**Finding a crystal with the wanted band gap among crystals of three elements**

Among 13 crystals of three elements, we look for one with a band gap of 1.06 eV, to within 0.09 eV. Each candidate is calculated in turn, with LDA in SIESTA. The crystal structures had been relaxed beforehand, using r2SCAN.

The table below gives the mean atomic mass of each candidate, which is known beforehand.

```
candidate         structure  mean atomic mass (u)
PdIrGe               P4/nmm                 123.8
NbMoO4                 C2/m                  42.1
TaVO5                  Pmm2                  44.6
TaNb3C4               Pm-3m                  63.5
Ta2Nb3C5               C2/m                  70.1
LiBiO2                 R-3m                  62.0
NiCO3                  R-3c                  23.7
HfTa2Si6               C222                  78.8
Na2PdC2               P-3m1                  35.3
HfNbC2                P-6m2                  73.9
PbZrO3     cubic perovskite                  69.3
Hf3GeO8               P-43m                  61.3
MnCO3                  R-3c                  23.0
```

We can use a trend from earlier results. For crystals of three elements, the band gap is mostly smaller where the mean atomic mass is higher. The first candidate, PdIrGe, comes out at 0.00 eV. The value is too low. Going to a lower mean atomic mass, the next candidate is HfTa2Si6 at 78.8 u, giving 0.00 eV. That is too low, so next we take a crystal with a lower mean atomic mass: Hf3GeO8, whose mean atomic mass is 61.3 u. It gives 4.17 eV. The last two results, joined by a straight line, suggest a mean atomic mass of about 74.4 u. Nearest among the rest is HfNbC2 with 73.9 u, and it comes out at 0.00 eV. Going by a straight line through the last two points, a mean atomic mass of about 70.7 u should hit the target. The nearest candidate left is Ta2Nb3C5 (70.1 u), giving 0.00 eV. Below the target, so we choose LiBiO2, whose mean atomic mass of 62.0 u is lower, and obtain 1.11 eV. That matches 1.06 eV within the tolerance, so this crystal is our answer.